**Searching among crystals that contain iron for a target maximum zone-centre phonon frequency without LO shift**

Looking for a maximum zone-centre phonon frequency without LO shift of 442 cm⁻¹ within 20 cm⁻¹ among 12 crystals that contain iron, calculating one candidate at a time with LDA in the unnamed code. The table below gives the bulk modulus of each candidate, taken from earlier calculations.

| candidate | structure | bulk modulus (GPa) |
|---|---|---|
| V4FeCuO12 | P-1 | 40.1 |
| FeCo | CsCl type | 248.0 |
| FeRuSe4 | P2/m | 151.7 |
| AlFe7 | I4/mmm | 228.4 |
| Mn4FeCo3 | P4/mmm | 253.2 |
| FeRuS4 | P2/m | 186.0 |
| La2MnFeO6 | Fm-3m | 176.1 |
| Mn2FeNi | P4/mmm | 323.0 |
| Al3Fe5 | Cmmm | 227.5 |
| Mn2FeCo | Pmmm | 254.9 |
| MnFe | CsCl type | 288.8 |
| FeRuTe4 | P2/m | 122.7 |

For crystals that contain iron, past results show bulk modulus and maximum zone-centre phonon frequency without LO shift mostly moving in opposite directions: a higher bulk modulus, a lower maximum zone-centre phonon frequency without LO shift. That steers the search.

The first run is MnFe, giving 243 cm⁻¹. Too low, so we chose Al3Fe5, with a lower bulk modulus of 227.5 GPa. It gives 429 cm⁻¹. This is the crystal we were looking for, found after two runs.